The strain along [110] under uniaxial stress at which SnPb4Te2S3 (I4mm) reaches a given uniaxial stress

Search for the strain along [110] under uniaxial stress that brings the uniaxial stress of SnPb4Te2S3 (I4mm) to 2.64 GPa, within 0.30 GPa. The values are calculated with LDA in SIESTA 5.4.2. The calculations can be done at -2, -1, +1 and +2 % and at no other setting.

The search begins at -1 %, with a result of -1.47 GPa.
Because more stretching needs more tensile stress and the current value is too low, the next setting to try is +2 %. This yields 2.59 GPa.
At +2 % the value is 2.59 GPa. The target is met after two runs.